### Picking from crystals that contain boron a crystal with the right effective electron mass

To find a crystal with an effective electron mass of 0.242 mₑ (within 0.030 mₑ) among 15 crystals that contain boron, I ran PBE calculations in CP2K 2026.2, one candidate after another.

The candidates' band gaps, from calculations done earlier, are set out in this table:

| candidate | structure | band gap (eV) |
|---|---|---|
| ScAl2GaB2N6 | Cm | 2.7 |
| Al3GaB2N6 | Cm | 4.0 |
| AlBSbAs | R3m | 0.8 |
| InBN2 | P-4m2 | 0.7 |
| AlIn2BN4 | Pm | 0.7 |
| YGa2BN4 | Pm | 0.9 |
| LaIn3B4O12 | R32 | 3.2 |
| B4AsN3 | P-43m | 0.7 |
| YBO3 | cubic perovskite | 2.6 |
| B3BiSbAs | P3m1 | 0.4 |
| Ga3BP4 | P-43m | 1.1 |
| YScB2O6 | R-3 | 4.5 |
| Al2B3Sb5 | C2 | 0.7 |
| CaBHO3 | P2_1/c | 4.9 |
| ScGaBN3 | P-3m1 | 0.8 |

Earlier results for crystals that contain boron show that those with a larger band gap mostly have a larger effective electron mass, and I used that to guide the choice.

I started with AlIn2BN4, which came out at 0.140 mₑ. With the result too low, I turned to Ga3BP4, which has a larger band gap (1.1 eV), and obtained 0.282 mₑ. Fitting a straight line to the last two results gives a band gap of 1.0 eV or so for the target. Among the rest, YGa2BN4 is closest at 0.9 eV, and its value came to 0.226 mₑ. This crystal fits the target, so no further candidates needed checking.